**Candidates for a target mean nearest-neighbour distance among crystals of three elements**

Objective: identify which of 11 crystals of three elements has a mean nearest-neighbour distance of 2.1025 Å, within 0.0400 Å. The mean nearest-neighbour distance is calculated with PBEsol in VASP, one candidate at a time. The mean atomic mass of each candidate is already known and is listed below.

```
candidate  structure  mean atomic mass (u)
Hf2TiN3          R32                 74.48
Ca5Mg3C16       Fmmm                 19.40
Ti5VC6          C2/m                 30.20
Pd4Si3Ge      Pmc2_1                 72.82
SiCN2         Pmn2_1                 17.03
Co2NiCu2        P3m1                 60.73
Li3VO4         I-42m                 16.97
Hf2N2O          C2/m                 80.20
In4Sb3P         Amm2                106.94
Ni3Ag3Sn2       Pmm2                 92.14
CoCu6Pt       P4/mmm                 79.41
```

Within crystals of three elements, earlier results link a higher mean atomic mass to a larger mean nearest-neighbour distance in most cases. The selection relies on this.

The search starts with CoCu6Pt, which gives 2.5125 Å. To bring the value down, a crystal with a lower mean atomic mass is taken: Co2NiCu2, at 60.73 u. Its result is 2.4408 Å. Since the value exceeds the target, Ti5VC6 is chosen next for its lower mean atomic mass of 30.20 u. Result: 2.1150 Å. The target of 2.1025 Å is met by this crystal, and the search stops here.